## Crystals that contain aluminium with a given maximum atomic spin moment

Target: a maximum atomic spin moment of 4.8 μB (within 0.2 μB) among 9 crystals that contain aluminium. Candidates are calculated one at a time with PBE+U using VASP.

Earlier calculations provide the volume per atom for all candidates, as shown here.

| candidate | structure | volume per atom (Å³) |
|---|---|---|
| VAl2O5 | I4_1/amd | 11.5 |
| AlInCo4O7 | P6_3/mmc | 11.9 |
| GdAl8Cd2Ir2 | Cmcm | 17.2 |
| EuAl4Co | Pmma | 18.3 |
| Gd5Al2Ru3 | I2_13 | 23.0 |
| AlCo3F12 | Im-3m | 13.6 |
| SrAl2Fe2O6 | I4cm | 15.1 |
| GdZn2Al | R-3m | 19.6 |
| EuAl4Fe4Pt4 | I4/mmm | 15.8 |

In earlier results for crystals that contain aluminium, those whose volume per atom is larger mostly have a larger maximum atomic spin moment. The selection follows this rule, restricted to crystals that contain aluminium.

Starting with AlInCo4O7, the calculated maximum atomic spin moment is 2.7 μB. The result falls short of the target. Next is SrAl2Fe2O6, whose volume per atom is larger at 15.1 Å³, and it gives 3.7 μB. The last two results, joined by a straight line, point to a volume per atom of about 18.6 Å³. Of the remaining crystals, EuAl4Co (18.3 Å³) is nearest, with 6.7 μB. A linear estimate through the last two points gives a volume per atom of about 16.3 Å³, so EuAl4Fe4Pt4, at 15.8 Å³, is next. It yields 6.7 μB. No untried candidate has a volume per atom between 15.1 Å³ and 15.8 Å³, the interval indicated by the search rule and the results obtained. The search stopped after four runs. Closest value: 3.7 μB, for SrAl2Fe2O6.